Search among films with (10-10) faces for a given electron affinity

We search 11 films with (10-10) faces for an electron affinity of 3.72 eV, within 0.10 eV. One candidate is calculated at a time, with r2SCAN in the unnamed plane-wave code.

Earlier calculations provide the band gap for all candidates, as listed here.

| candidate | crystal structure | film | band gap (eV) |
|---|---|---|---|
| SiC(10-10) | P6_3mc | 10.7 Å, H-capped | 3.0 |
| H4NF(10-10) | P6_3mc | 7.5 Å | 6.4 |
| GeC(10-10) | wurtzite | 16.9 Å, H-capped | 2.8 |
| ZnS(10-10) | P6_3mc | 4.4 Å | 1.1 |
| Al2Ga2In2Sb3As3(10-10) | – | 7 Å, Sb at the surface | 0.4 |
| CdSe(10-10) | wurtzite | 11.4 Å | 1.6 |
| Mg2SnS3(10-10) | P-3m1 | 9.8 Å | 1.3 |
| LaYO3(10-10) | R32 | 6.9 Å | 3.2 |
| K2TiF6(10-10) | P-3m1 | 19.8 Å | 5.4 |
| LiAgCl2(10-10) | R-3m | 5.4 Å | 2.9 |
| Ge(10-10) | P6_3/mmc | 10.4 Å, H-capped | 1.0 |

Among films with (10-10) faces, a larger band gap mostly goes with a smaller electron affinity. Earlier results show this, and the search uses it. Candidate 1 is SiC(10-10), with a result of 2.22 eV. The result is below the target. Next is Al2Ga2In2Sb3As3(10-10), whose band gap is smaller, at 0.4 eV. It gives 3.77 eV. Result: Al2Ga2In2Sb3As3(10-10), with 3.77 eV. This meets the target of 3.72 eV.